For Ba3Ti2SnO9 (Cmmm), the biaxial strain in the (001) plane is varied until the strain normal to the plane comes to 1.52 % within 0.10 %. Method: PBE, program: VASP 6.6.1. Only the settings -2, -1, +1 and +2 % are available for calculation.

At +1 %, -0.69 % is obtained. The value so far is too low. Since a crystal that is stretched in a plane usually gets thinner across it, the next setting was taken on the side this indicates: -1 %, which gave 0.74 %. A straight line through the last two runs reaches the target at about -2.1 %. The nearest available setting, -2 %, gives 1.52 %. This falls within the tolerance, so no further settings were tried.